Finding the thickness of a film with (100) faces that gives Li3AgBrCl3 (I4mm) a chosen ionisation energy

Problem: find the thickness of a film with (100) faces for which the calculated ionisation energy of Li3AgBrCl3 (I4mm) lies within 0.02 eV of 5.91 eV. Method: PBEsol, in SIESTA. The atomic positions and cell shapes come from an earlier relaxation with PBE. Only the following settings are available for runs: 5.2, 7.8, 10.3 and 12.9 Å.

We begin at 7.8 Å and obtain 5.95 eV. The value is above the target. With only one run we do not yet know the direction, so we try 12.9 Å and obtain 5.79 eV.

The target is enclosed by the runs at 7.8 Å and 12.9 Å, and the setting 10.3 Å lies between them. There we find 5.91 eV. We can stop here: at 10.3 Å the value is 5.91 eV, close enough to the target of 5.91 eV.